**Band gap across crystals that contain sodium: locating a match**

Task: among 13 crystals that contain sodium, find one with a band gap of 1.870 eV, within 0.100 eV. The band gap is calculated one candidate at a time with PBEsol in ABINIT 10.8.3. Structures come from an earlier relaxation with PBE. The mean atomic mass is already known for every candidate:

| candidate | mean atomic mass (u) |
|---|---|
| NaYSe2 (R-3m) | 67.46 |
| NaNbO3 (R3c) | 32.78 |
| NaCoO2 (R-3m) | 28.48 |
| NaYbSe2 (R-3m) | 88.50 |
| K2Na2PBr (P4mm) | 39.18 |
| NaZrTiBiO6 (Cm) | 46.71 |
| NaBiS2 (P4/mmm) | 74.02 |
| NaAuF4 (I4/mcm) | 49.33 |
| Na2MoO4 (spinel) | 29.42 |
| Na2Li2TeSe3 (P3m1) | 53.05 |
| NaYbTe2 (R-3m) | 112.81 |
| Na2Tl2PBr (P4mm) | 94.27 |
| Rb2Na2PBr (P4mm) | 54.63 |

Earlier results for crystals that contain sodium show that a higher mean atomic mass mostly goes with a smaller band gap. This guides the choice.

To begin, NaNbO3 was calculated. It gives 2.823 eV. To bring the value down, the next candidate has a higher mean atomic mass: NaAuF4 (49.33 u). It returns 1.929 eV. The search ends here, after two runs. This crystal is the one sought.